Which of 10 crystals of space group P-4m2 has a minimum direct gap of 0.570 eV, within 0.090 eV? The minimum direct gap is calculated with WC in FLEUR, one candidate at a time. The structures used here were relaxed with PBEsol in advance.

The candidates and their known mean atomic masses:

| candidate | mean atomic mass (u) |
|---|---|
| YTaO4 | 55.6 |
| Cd2SeS | 84.0 |
| MgZnSe2 | 61.9 |
| Cd2TeSe | 107.8 |
| B2BiAs | 76.4 |
| NbAlO4 | 30.6 |
| AlBAs2 | 46.9 |
| ScTaO4 | 48.3 |
| MgZnO2 | 30.4 |
| ZrTiO4 | 33.8 |

Among crystals of space group P-4m2, a higher mean atomic mass has mostly gone with a smaller minimum direct gap in earlier results, and the choice follows this.

The search starts with MgZnSe2, which gives 1.708 eV. Too high, so next is B2BiAs, with its higher mean atomic mass (76.4 u). It comes out at 0.733 eV. The last two results, on a straight line, call for a mean atomic mass near 78.8 u. Cd2SeS comes closest with 84.0 u and gives 0.652 eV. That matches the target of 0.570 eV, so this is the crystal sought. The search ends after three runs.